## Locating the strain along the line at right angles to a shortest lattice vector under uniaxial stress that yields a desired minimum direct gap for In2SeS (single layer)

At which strain along the line at right angles to a shortest lattice vector under uniaxial stress does the minimum direct gap of In2SeS (single layer) reach 3.112 eV, within 0.030 eV? We answer this with PBE0@PBE calculations in GPAW 26.7.0. All structures had been relaxed with PBEsol prior to these calculations. Runs can be carried out only at 0, +1, +2 and +4 %, with no intermediate settings.

Starting from 0 %, the calculation gives 3.355 eV.

The opening run at the edge of the range produced a value that is too high. With one side excluded, the search continues at +2 %, which yields 3.201 eV.

Drawing a straight line through the last two results points to about +3.2 %. The run at +4 %, closest to this, gives 3.031 eV.

No available setting meets the tolerance. The target 3.112 eV falls between the results for +2 % and +4 %, of which +4 % comes closest at 3.031 eV, and a straight line between them reaches the target near +3.0 %.